Which of 14 films with (11-20) faces has an ionisation energy of 9.270 eV, within 0.100 eV? The ionisation energy is calculated for one candidate at a time with HSE06@PBE in GPAW. Structures had previously been relaxed with PBE. Earlier calculations provide the band gap for every candidate, as shown below.

\begin{tabular}{lrrr}
\hline
candidate & crystal structure & film & band gap (eV) \\
\hline
ZnCdTeSe(11-20) & R3m & 19.7 Å & 1.72 \\
MgZnCdTe3(11-20) & P3m1 & 6.8 Å & 2.52 \\
ZnO(11-20) & wurtzite & 6.6 Å & 3.08 \\
CsRbF2(11-20) & R-3m & 6.3 Å & 5.81 \\
MgSiN2(11-20) & R3m & 4.6 Å & 2.51 \\
CaCd2As2(11-20) & P-3m1 & 6.7 Å & 0.70 \\
ZnBeTeS(11-20) & R3m & 5.9 Å & 2.21 \\
Cd5SeS4(11-20) & R3m & 8.5 Å & 2.39 \\
CaClF(11-20) & P6\_3/mmc & 3.9 Å & 7.33 \\
AlGaSbAs(11-20) & R3m & 8.4 Å & 1.42 \\
LiNbS2(11-20) & P6\_3/mmc & 8.4 Å & 0.51 \\
AlBPN(11-20) & P3m1 & 6.3 Å & 2.72 \\
MgO(11-20) & P6\_3/mmc & 7.0 Å & 4.53 \\
GaInP2(11-20) & P3m1 & 8.1 Å & 2.33 \\
\hline
\end{tabular}

For films with (11-20) faces, earlier results indicate that the ionisation energy mostly rises with the band gap: a larger band gap usually means a higher ionisation energy. This informs the selection. The first candidate, CaCd2As2(11-20), gives an ionisation energy of 4.708 eV. To raise the result, CaClF(11-20), with a larger band gap of 7.33 eV, is calculated next: 9.273 eV. This crystal is therefore the one sought, and the search ends.